At what pressure does the volume per atom of TiWO5 (I4mm) reach 16.642 Å³, to within 0.030 Å³? We answer this with calculations using LDA in GPAW. Only the settings 0, 1.5, 3 and 6 GPa can be computed. Intermediate values are not available.

Starting at 0 GPa, the result is 16.832 Å³.
As the current value is too high and pressure lowers the volume per atom, the search moves to 1.5 GPa. This gives 16.655 Å³.
This lies within the tolerance, so we are finished after two runs.